Finding the biaxial strain in the (001) plane that gives Cs2CdPbCl6 (P4/mmm) a chosen band gap

At what biaxial strain in the (001) plane does the band gap of Cs2CdPbCl6 (P4/mmm) reach 1.094 eV, to within 0.009 eV? We answer this with calculations using WC in SIESTA 5.4.2. The crystal structures used here had been relaxed beforehand with PBEsol. Only the settings -0.5, 0, +0.5 and +1 % are open to calculation, and no values in between can be tried.

The first run, at +0.5 %, gives 1.158 eV. This is too high, and a single run does not tell us which way to go. A second run at +1 % gives 1.218 eV. By a straight-line estimate from the two latest runs, we need about -0.03 %. The closest setting is 0 %, which gives 1.097 eV. This is within the tolerance, and the search ends here after three runs.